## Finding a target effective hole mass within crystals of four elements

Among 10 crystals of four elements, I search for an effective hole mass of 1.127 mₑ within 0.060 mₑ, using PBE in VASP for one candidate after another.

I list below the band gap of each candidate, as known from earlier calculations.

```
candidate,band gap (eV)
Al2Ga3In3N8 (P3m1),0.5
Mg2ZnCdSe4 (Cm),1.5
HfAl2GeO6 (P4/mmm),2.0
Al4SiGeS10 (Pmn2_1),2.0
YScB2O6 (R-3),4.5
CsRbLu2Se4 (C2/m),2.0
Hf2TiSi3C6 (P31m),1.1
NaSnBr2Cl (P4/mmm),0.5
GaInB2N4 (P3m1),0.9
BaAl2SnO6 (R3),1.8
```

Earlier results for crystals of four elements show that those with a larger band gap mostly have a larger effective hole mass. I used this to choose among the candidates.

For Mg2ZnCdSe4, the first candidate, I get 0.429 mₑ.

The last result falls short, so I turn to HfAl2GeO6, whose band gap of 2.0 eV is larger. This gives 2.215 mₑ.

Drawing a straight line through the last two results, I expect the target at a band gap of about 1.7 eV. BaAl2SnO6, with 1.8 eV, is nearest and gives 1.390 mₑ.

I am ending the search without a match. From the results so far and the rule that guided the search, the crystal I want should have a band gap between 1.5 eV and 1.8 eV, but none of the untried candidates falls in that range. The closest result was that of BaAl2SnO6, at 1.390 mₑ.